We want to find the biaxial strain in the (001) plane that brings the mean nearest-neighbour distance of Pb6Te3SeS2 (Pmmm) to 3.156 Å, give or take 0.002 Å, using PET-OMat-S in UPET 0.3.1. Runs can be done at -1.5, -0.75, 0, +0.75 and +1.5 %, but not at any setting in between or beyond.

We start at 0 % and get 3.153 Å.

So far the value is too low. Since stretching a crystal usually moves its atoms apart, the next setting to try is +1.5 %, which gives 3.161 Å.

From a straight line through the two latest results, the target should be reached at about +0.56 %. Running at +0.75 %, the nearest option, gives 3.157 Å.

That meets the target of 3.156 Å. The search is complete after three runs.